## Adjusting the share of O replaced by N to reach a set distance to the site's neighbours in KTaO3 (cubic perovskite)

At which share of O replaced by N does the distance to the site's neighbours of KTaO3 (cubic perovskite) come to 2.0531 Å, within 0.0030 Å? This was determined from r2SCAN calculations performed in the unnamed plane-wave code. Runs are available at 0, 4.17, 8.33 and 16.67 % and at no other settings.

We began at 8.33 %, which yielded 2.0312 Å. The result lies below the target. To establish the trend, a second point was calculated at 16.67 %, giving 2.0531 Å. The result is within the tolerance, and no further runs were needed. In total the search took two runs.